**Looking through crystals that contain boron for a given estimated Vickers hardness**

We're looking among 12 crystals that contain boron for one with an estimated Vickers hardness of 19.4 GPa, give or take 0.6 GPa. Each candidate is calculated with PBE in VASP 6.6.1, one after the other.

The table below lists the formation energy for every candidate, taken from earlier calculations.

```
candidate	structure	formation energy (eV/atom)
AlBSbP	R3m	-0.10
GaBP2	P3m1	-0.14
BP	R-3m	-0.33
BP	zinc blende	-0.42
B3SbP2	Imm2	-0.08
BAs	wurtzite	-0.01
B4AsPN2	P3m1	-0.02
Al2BSb2As	P3m1	0.04
B4PN3	P-43m	-0.53
B6As2PN3	P31m	0.04
B4Sb2AsP	P-42m	0.18
AlB2PN2	I-4m2	-0.59
```

Among crystals that contain boron, a higher formation energy has mostly gone with a lower estimated Vickers hardness in earlier results, so we can use the formation energy as a guide.

So we try B4AsPN2 first, and the estimated Vickers hardness is 20.3 GPa. The result is above the target, so we pick a crystal with a higher formation energy, namely BAs at −0.01 eV/atom, and get 19.1 GPa. This result falls within the tolerance, which makes this crystal the one being looked for.